Our task is to find a crystal. It should have a Young's modulus of 113.00 GPa, within 6.00 GPa. The candidates are 13 crystals that contain rhodium, and we calculate them one by one with PET-OMat-S in UPET 0.3.1.

We already know the volume per atom for every candidate from earlier calculations. Here they are.

<table>
<tr><th>candidate</th><th>structure</th><th>volume per atom (Å³)</th></tr>
<tr><td>CuRh3</td><td>Pmmm</td><td>13.573</td></tr>
<tr><td>Co2NiRhRu</td><td>Cm</td><td>12.060</td></tr>
<tr><td>Co6NiRh</td><td>Pm</td><td>11.340</td></tr>
<tr><td>Rh5Ru</td><td>C2/m</td><td>13.990</td></tr>
<tr><td>Al2PtRh</td><td>C2/m</td><td>14.748</td></tr>
<tr><td>Ga2RhRu</td><td>P4/mmm</td><td>13.905</td></tr>
<tr><td>TiMnRh2</td><td>Heusler</td><td>14.484</td></tr>
<tr><td>Al2NiRh</td><td>C2/m</td><td>13.474</td></tr>
<tr><td>Ti2Al2CoNiRh2</td><td>Cmmm</td><td>13.586</td></tr>
<tr><td>FePdRh2</td><td>P4mm</td><td>13.996</td></tr>
<tr><td>CoRh</td><td>P-3m1</td><td>12.688</td></tr>
<tr><td>Ni3Rh5</td><td>Cmm2</td><td>12.959</td></tr>
<tr><td>AlRh</td><td>R-3m</td><td>14.242</td></tr>
</table>

Earlier results for crystals that contain rhodium show a trend. Those with a larger volume per atom mostly have a lower Young's modulus. We use this to guide our choice. First we calculate Ga2RhRu. The result is 218.73 GPa. The value lies above the target. The next candidate should have a larger volume per atom. TiMnRh2 has 14.484 Å³, and it gives 111.65 GPa. This is the crystal we were looking for. The search stops here.